For Cs2SnCl6 (Fm-3m), the thickness of a film with (110) faces required for a mean nearest-neighbour distance of 2.707 Å within 0.001 Å is located by successive PET-MAD-S 1.6 runs in UPET 0.3.1. Calculations are available only at the following settings: 3.7, 7.3, 11 and 14.6 Å.

The search starts at 3.7 Å, giving 2.679 Å.

An extreme setting was tried first. Its result was too low, which leaves only the settings on one side of it. Of these, 7.3 Å is run next and gives 2.694 Å.

Proceeding in the same direction to 11 Å gives 2.707 Å.

With this result inside the tolerance, the search concludes after three runs.

All runs described above are listed below in the order performed.

```
thickness (Å)	mean nearest-neighbour distance (Å)
3.7	2.679
7.3	2.694
11	2.707
```